# Finding the strain along [001] under uniaxial stress at which RbGeI2Br (Cm) has the desired mean nearest-neighbour distance

This search concerns RbGeI2Br (Cm): which strain along [001] under uniaxial stress brings its mean nearest-neighbour distance to 2.872 Å, within 0.001 Å? Each run is a calculation with PBEsol in VASP. Runs may be made at 0, +1.2, +2.4 and +3.6 %. No other settings are possible.

The first run, at 0 %, gives 2.874 Å.

The first value, obtained at the extreme setting, exceeds the target. Only one side is left open, and the next run, with +1.2 %, gives 2.868 Å.

No setting meets the tolerance. The target of 2.872 Å lies between the results for 0 % and +1.2 %, which are neighbouring settings, but neither result is close enough. The closer of the two is 0 %, with 2.874 Å. A straight line between the two results reaches the target at about +0.4 %.